The task is to find the biaxial strain in the (0001) plane at which the mean nearest-neighbour distance of Zn2BeSeS2 (P3m1) reaches 2.2693 Å, within 0.0020 Å. Calculations with PET-OMat-S in UPET answer this. Calculations are available only at -1.5, 0, +1.5 and +3 %.

The first run is at 0 %. It gives 2.2576 Å. A result that is too low calls for a change of setting. The change is chosen because stretching a crystal usually moves its atoms apart. +3 % is taken next. It yields 2.2783 Å. By a straight line through the last two results, the target lies at about +1.7 %. Of the available settings, +1.5 % is nearest. It yields 2.2681 Å. The result matches the target of 2.2693 Å within the tolerance. No further run is needed.